Search among crystals that contain hafnium for a target formation energy

The search covers 12 crystals that contain hafnium. Formation energy is calculated successively with PET-OMAD-S in UPET until a value within 0.0500 eV/atom of -1.9435 eV/atom is found. The table lists the volume per atom of every candidate, taken from earlier calculations.

```
candidate	volume per atom (Å³)
HfTaSi4 (F222)	15.00
Hf4ZnAl2Ga4Ag (P-1)	16.57
HfTiN2 (P4/mmm)	10.45
Zr3Hf (P-6m2)	22.27
Hf2TiNbN4 (R3m)	10.64
Hf3N4 (I-43d)	15.03
Hf2Nb2CN3 (P4mm)	11.14
Hf2Al3 (Fdd2)	17.78
Hf3Ta2N5 (C2/m)	10.98
Hf4AlN3 (P6_3/mmc)	13.41
HfTiSi2 (P2_1/m)	15.68
Hf2CN (P-3m1)	11.86
```

Trend used for selection, valid for crystals that contain hafnium: a larger volume per atom usually goes with a higher formation energy, according to earlier results.

First calculated: HfTiSi2, with a formation energy of -0.8601 eV/atom. This is too high, so a crystal with a smaller volume per atom is next: HfTiN2, with 10.45 Å³. It gives -1.9231 eV/atom. Search complete: this crystal meets -1.9435 eV/atom.